At what share of Se replaced by Te does the mean nearest-neighbour distance of Pt2SnSe4S2 (single layer) come to 2.5289 Å, within 0.0050 Å? To find out, calculations were run with LAK in VASP. Calculations are available only at the settings 0, 25, 50, 75 and 100 %.

A first calculation at 75 % gives a value of 2.5512 Å. This is too high. A single run does not show which way the setting should move, so a second run is made at 100 %. It gives 2.5804 Å.

A straight line fitted to the previous two runs crosses the target at about 56 %. The next calculation uses the closest available setting, 50 %, and yields 2.5309 Å. Since this value is within the tolerance of the target value, no further runs are needed.